### Screening crystals that contain magnesium by Debye temperature

This search asks which of 14 crystals that contain magnesium has a Debye temperature of 537.83 K to within 10.00 K. Candidates are calculated one by one with MACE-MPA-0, using MACE 0.3.16. Below, each candidate is shown with its mean atomic mass, which is known beforehand.

\begin{tabular}{lrr}
\hline
candidate & structure & mean atomic mass (u) \\
\hline
MgZn3Te2Se2 & Pm & 79.2 \\
BaMg2Hg3O6 & C2/m & 73.6 \\
CaMg2Ni3H9 & P-3m1 & 18.3 \\
MgGe2B2 & Pnnm & 38.2 \\
MgCo6Sn6 & P6/mmm & 83.9 \\
Mg6Sb3As & R-3m & 58.6 \\
MgZn4CdO6 & Cm & 41.2 \\
Mg3Hg2Se5 & I-4m2 & 86.9 \\
MgHgO2 & P3m1 & 64.2 \\
BaMgSO & Cmcm & 52.4 \\
MgSc4CdO8 & F-43m & 31.8 \\
Mg2Zn3O5 & Imm2 & 32.5 \\
LiMg3Au2 & P-3m1 & 79.0 \\
BaSrMg4Bi4 & P-3m1 & 115.8 \\
\hline
\end{tabular}

Among crystals that contain magnesium, a higher mean atomic mass has in earlier results mostly gone with a lower Debye temperature, and we use this to pick the next candidate.

The search begins with BaMg2Hg3O6. Its calculated Debye temperature is 242.42 K.

The result is below the target. Next is CaMg2Ni3H9, with a lower mean atomic mass of 18.3 u, which gives 552.48 K.

A straight line through the last two points reaches the target at a mean atomic mass near 20.9 u. The best match left is MgSc4CdO8, with a mean atomic mass of 31.8 u, which gives 541.99 K.

This crystal is the one we were looking for.